# Searching crystals that contain nitrogen for a wanted band gap

We are looking for a crystal among 9 crystals that contain nitrogen whose band gap is 3.6 eV to within 0.1 eV. The band gap is calculated for one candidate after another, using SCAN in VASP. Before these calculations, the structures had been relaxed with another method, PBE.

Here are the candidates with their mean atomic mass, which is known in advance.

```
candidate     structure  mean atomic mass (u)
Nb2VN3           Pmn2_1                 46.46
Zn4Si2GeSnN8         P1                 38.82
Zr2HfCrN4           R3m                 58.62
Ge3N4             I-43d                 39.13
Sc4InN5          I4/mmm                 36.47
Sc5AlN6            C2/m                 27.98
Hf2TiVN4           P2/m                 63.98
Si2GeN4              Cc                 26.40
TiCr3N4           Pm-3m                 32.49
```

Among crystals that contain nitrogen, earlier results show that the band gap is mostly smaller when the mean atomic mass is higher. This guided which candidate we tried.

1. The calculation for Ge3N4, the first candidate, gives 1.9 eV.
2. We need to bring the value up, so the next crystal should have a lower mean atomic mass. We pick Si2GeN4 (26.40 u) and get 3.6 eV.

This crystal fulfils the target of 3.6 eV. It is the one we were looking for, found after two runs.